For GaAs (zinc blende), the strain along [111] under uniaxial stress is changed until the phonon-limited electron mobility at 300 K along the stress comes to 10336.5 cm²/(V s), within 60.0 cm²/(V s). Method: r2SCAN. Program: VASP. Mobilities combine HSE06 bands (VASP) with GGA electron–phonon couplings (Quantum ESPRESSO). Runs are available only at 0, +1.2, +2.4 and +3.6 %.

The first run is at 0 %. It gives 9341.1 cm²/(V s). First run: extreme setting, value too low. Remaining settings lie on one side. Run at +1.2 % gives 9880.9 cm²/(V s). A linear estimate from the last two runs puts the target at about +2.2 %. The next run is at +2.4 %, the nearest setting. Result: 10333.6 cm²/(V s). This meets the target of 10336.5 cm²/(V s). No further runs.